The search covers 13 crystals of four elements, with the goal of a transverse speed of sound of 2.7 km/s within 0.1 km/s. One candidate at a time is calculated with r2SCAN, run in GPAW 26.7.0. For each candidate, the volume per atom has been computed before. The following table lists these values.

| candidate | structure | volume per atom (Å³) |
|---|---|---|
| Li2Ga2SiGe | P-4m2 | 17.229 |
| NaGa2AgSe4 | I-4 | 25.816 |
| LiCoIrSi | F-43m | 11.168 |
| CsKMgSe2 | P-4m2 | 34.261 |
| AlGaInSb3 | P3m1 | 30.933 |
| Cs2InAgBr6 | Fm-3m | 33.922 |
| AlGaIn2S6 | R3 | 19.872 |
| LiLaCdSb2 | Pmmm | 26.339 |
| NbAu3Te3Se | R3m | 30.238 |
| LiLaCdP2 | Pmmm | 20.046 |
| Ga3InSb3As | P3m1 | 28.736 |
| Be2GeSnP4 | I-4 | 18.725 |
| ZnCdSeS | Pmm2 | 23.816 |

Among crystals of four elements, a larger volume per atom has mostly gone together with a lower transverse speed of sound in earlier results, and the search uses this as a guide.

Starting with Cs2InAgBr6, we obtain 1.5 km/s. The value is below the target. The next candidate therefore has a smaller volume per atom: ZnCdSeS, at 23.816 Å³, gives 2.1 km/s. Joining the last two results with a straight line points to a volume per atom of about 13.710 Å³. Among those still untried, LiCoIrSi (11.168 Å³) is nearest, and its result is 3.4 km/s. A straight line through the last two results puts the target at a volume per atom of about 17.978 Å³. Of the crystals left, Be2GeSnP4 comes nearest (18.725 Å³), and it gives 4.1 km/s. Against the rule of thumb, Be2GeSnP4 gave a value further from the target. The volume per atom alone does not decide the outcome, and the search goes on. To bring the value down toward the target, we move to a larger volume per atom with LiLaCdP2, whose volume per atom is 20.046 Å³. Its result is 2.6 km/s. This is the crystal the search was looking for, so no further candidates need to be checked.